For CO2 (rutile) we set out to find the pressure at which its lattice parameter c reaches 4.3597 Å, within 0.0100 Å, by calculation with r2SCAN+rVV10 in VASP. Only the settings 0, 2, 4 and 6 GPa were available for runs, and no values between them have been computed.

Our starting point was 0 GPa, where the calculation gave 4.5955 Å. Since pressure usually shortens the lattice parameters, and the value found so far was too high, the search shifted to 4 GPa, where the result was 4.4228 Å. The last two runs, joined by a straight line, point to about 5.5 GPa. At 6 GPa, the nearest setting we could use, the calculation gave 4.3629 Å. The result matches the target of 4.3597 Å within the tolerance, and with three runs made the search was finished.